# A crystal with a target effective electron mass among crystals that contain hafnium

Which of 9 crystals that contain hafnium has an effective electron mass of 1.916 mₑ, within 0.060 mₑ? I calculated the effective electron mass for one candidate at a time, using LDA in SIESTA 5.4.2. The structures used here were relaxed beforehand with PBE. Previous calculations provide the band gap for all candidates, as follows:

| candidate | structure | band gap (eV) |
|---|---|---|
| HfSi2SnO8 | I-4m2 | 2.3 |
| HfPbO3 | P4/mbm | 2.1 |
| ZrHfO4 | Pc | 3.7 |
| Zr3HfO8 | R-3m | 3.2 |
| MgHf2ZnO6 | Pmc2_1 | 3.5 |
| MgHfO3 | P4/mbm | 1.9 |
| ZrHfSi2O8 | I-4m2 | 4.5 |
| HfCd2GeO6 | R3 | 1.8 |
| Sr2ZrHfO6 | P4/mcc | 3.6 |

For crystals that contain hafnium, earlier results show a larger effective electron mass mostly in those with a larger band gap. The search follows this.

First candidate: HfSi2SnO8, giving 0.420 mₑ. Below the target. ZrHfSi2O8 has a larger band gap, 4.5 eV, and gives 1.931 mₑ. So this crystal is the one that was wanted, and no further candidates need to be checked.